Out of 11 crystals of four elements, we want the one with a Young's modulus of 88 GPa within 9 GPa. The Young's modulus comes from SevenNet-0 calculations in SevenNet, done candidate by candidate. The table below lists the formation energy of each candidate, taken from earlier calculations.

```
candidate,formation energy (eV/atom)
MgZn3CdO5 (Cm),-1.606
Na4Ta3NbO12 (Im-3m),-2.609
V2CoRuSi2 (R-3m),-0.241
K2TaNbO6 (P4/mmm),-2.586
Cd4TeSeS2 (Cm),-0.578
Zr4Hf2B5C (P3m1),-0.473
Mg2SiSnSb4 (I-4),-0.100
LaLu2AlO6 (R3),-3.360
Ga2In2SbP3 (Pm),-0.224
KLaZr2O6 (Pmm2),-3.175
EuZrS2F2 (P4mm),-2.542
```

To pick candidates we lean on earlier results for crystals of four elements: those with a higher formation energy mostly have a lower Young's modulus. First up is KLaZr2O6, with a result of 151 GPa. The result is above the target. We move to a higher formation energy and pick K2TaNbO6 (-2.586 eV/atom), which gives 266 GPa. The result for K2TaNbO6 moved away from the target, against the rule of thumb, so the formation energy is not all that counts. We carry on with the search. To bring the value down we choose a higher formation energy: Mg2SiSnSb4 has -0.100 eV/atom and gives 28 GPa. Drawing a straight line through the last two points, we expect the target near a formation energy of -0.727 eV/atom. So we take Cd4TeSeS2 (-0.578 eV/atom) and get 33 GPa. The result is below the target. We move to a lower formation energy and pick MgZn3CdO5 (-1.606 eV/atom), which gives 94 GPa. This is within the tolerance, so the search ends with this crystal after five runs.